This section describes a search among 15 crystals of space group Immm for one whose density equals 5.4 g/cm³, within 0.3 g/cm³. Each candidate is calculated individually with PBE in VASP. The known values of mean atomic mass for the candidates are given below.

| candidate | mean atomic mass (u) |
|---|---|
| Ni2Pd | 74.6 |
| ZrHf2O6 | 60.5 |
| Ta2AlGe | 115.4 |
| Zr2HfN3 | 67.2 |
| InSbSe3 | 94.7 |
| TiSn3O8 | 44.3 |
| Cu4Pt | 89.9 |
| Fe2CoPt | 91.4 |
| Ni2Ru3 | 84.1 |
| Ti3GeO8 | 28.7 |
| La3Si2N3O4 | 48.2 |
| Y2AlN3 | 41.1 |
| NbAl2C3 | 30.5 |
| CoPt2Si6 | 68.6 |
| Sn3SbAs2 | 104.6 |

Earlier results for crystals of space group Immm show that those with a higher mean atomic mass mostly have a higher density. This relation is used to guide the choice of candidates.

The first calculation is carried out for ZrHf2O6 and yields a density of 9.1 g/cm³. As the result is too high, a candidate with a lower mean atomic mass is taken next. For Ti3GeO8 (28.7 u), the calculation gives 4.6 g/cm³. From the last two results, a linear estimate indicates a mean atomic mass of approximately 34.4 u. The next candidate is therefore NbAl2C3 (30.5 u), with the result 4.9 g/cm³. This is too low, so a crystal with a higher mean atomic mass is chosen next: Y2AlN3, with a mean atomic mass of 41.1 u. It gives 5.3 g/cm³. The value agrees with the target of 5.4 g/cm³ within the tolerance, so this crystal is the one being looked for.